**Target lattice parameter b for Sc2GeTe2Se2 (I-4m2), varying the share of Sc replaced by Sb**

This search looks for the share of Sc replaced by Sb that brings the lattice parameter b of Sc2GeTe2Se2 (I-4m2) to 8.139 Å, within 0.020 Å, using PBE in VASP. Possible settings: 0, 25, 50, 75 and 100 % only.

Run one is at 0 % and gives 8.043 Å. 50 % comes next, because the first run, made at an extreme setting, gave too low a value and left settings on one side only. Result: 8.191 Å. A straight line through the last two runs reaches the target at about 32 %. The nearest available setting is 25 %, which gives 8.127 Å. The search ends with this run, as the result lies within the tolerance.

The runs, in the sequence they were carried out:

\begin{tabular}{lr}
\hline
share replaced (\%) & b (Å) \\
\hline
0 & 8.043 \\
50 & 8.191 \\
25 & 8.127 \\
\hline
\end{tabular}